## Searching films with (100) faces for a chosen ionisation energy

This example shows how to search 13 films with (100) faces for an ionisation energy of 7.753 eV, to within 0.200 eV, by calculating the ionisation energy of one candidate at a time with PBEsol in GPAW. Note for beginners: the structures were not relaxed with the same method. That step was done beforehand with PBE. Before we begin, it helps to look at the band gap of each candidate, known from earlier calculations.

```
candidate       crystal structure                    film  band gap (eV)
In3SbAsP(100)                Imm2                   6.6 Å            0.2
Zr3Se2O4(100)                   –  7 Å, Se at the surface            0.2
CaHfTeO2(100)                I4mm                   7.6 Å            1.0
MgTaNbO6(100)              P4_2nm                   7.2 Å            2.6
YTaO4(100)                  I-4m2                   8.0 Å            3.5
GaAlP2(100)                 P-4m2                   5.8 Å            0.5
Al3Ga2As5(100)                  –  8 Å, As at the surface            1.1
SiGeO4(100)               P-42_1m                   8.7 Å            2.8
SrAgSeF(100)               P4/nmm                   8.4 Å            0.7
GaIn2As3(100)                Imm2                   8.5 Å            0.9
TiSnPb2O6(100)               I4/m                  11.4 Å            1.9
MnCdS2(100)                Pmn2_1                   8.2 Å            0.8
Na3PSe4(100)              P-42_1c                  11.1 Å            1.4
```

A helpful pattern from earlier results on films with (100) faces is that a larger band gap usually comes with a higher ionisation energy. We follow it when choosing.

Our first calculation is for Na3PSe4(100), and it gives 5.420 eV.

That is too low, so we pick a crystal with a larger band gap: SiGeO4(100), whose band gap is 2.8 eV. It gives 8.368 eV.

A straight line through the last two results puts the target at a band gap of about 2.5 eV. Of the crystals left, MgTaNbO6(100) comes nearest, with 2.6 eV, and it gives 7.987 eV.

Too high. Following the rule of thumb, we move to a smaller band gap and try TiSnPb2O6(100) (1.9 eV), which gives 5.901 eV.

It is worth pausing to see why we stop here. The guiding rule, together with what we have calculated, tells us that band gap ought to lie between 1.9 eV and 2.6 eV. When we check the remaining candidates, none of them does. The best result we obtained was for MgTaNbO6(100), at 7.987 eV, after four runs in all.